To find the share of In replaced by Ga giving Al2In3As4P (Cm) a band gap of 1.003 eV (tolerance 0.030 eV), a series of PBE calculations was carried out in GPAW 26.7.0. Results can only be obtained for 0, 33.3, 66.7 and 100 %.

A first run at 66.7 % yields 0.703 eV.

As the result is too low and the direction is not yet known, a further run is made at 100 %. This gives 1.024 eV.

As this is within the tolerance around the target, the search ends.